## Screening crystals of space group P1 for a crystal with a given Debye temperature

To find a crystal among 12 crystals of space group P1 whose Debye temperature is 161 K, within 20 K, we run PET-MAD-S 1.6 calculations in UPET for one candidate at a time. The following table gives the volume per atom of the candidates, as found in earlier calculations.

| candidate | volume per atom (Å³) |
|---|---|
| AlGaCu2SeS3 | 19.241 |
| AlTlCu2SeS3 | 21.037 |
| Mg4Ga2Ag2Se3S5 | 23.447 |
| AlInCu2SeS3 | 20.515 |
| CdCu2GeS4 | 19.806 |
| Zn3Cd3Te4SeS | 28.996 |
| HfZn3AlGa2 | 17.815 |
| Ba2Se3S | 32.722 |
| Mg4SiGe3N8 | 11.464 |
| Hg2GeSnBi3P | 32.760 |
| ZnAl2P2I2 | 27.545 |
| MgZn3Si4N8 | 10.363 |

Earlier results help here. Among crystals of space group P1, those whose volume per atom is larger mostly have a Debye temperature that is lower, and this guides the choice.

For Mg4Ga2Ag2Se3S5, the first candidate, the result is 259 K. The value lies above the target, so the next candidate should have a larger volume per atom. We choose ZnAl2P2I2 (27.545 Å³) and obtain 233 K. Being above the target, this points to a larger volume per atom, so we try Zn3Cd3Te4SeS at 28.996 Å³. It yields 199 K. From a linear estimate based on the last two candidates, a volume per atom of about 30.618 Å³ should meet the target. The nearest remaining crystal is Ba2Se3S, with 32.722 Å³, and its result is 170 K. This is the crystal we wanted, and the search ended after four runs.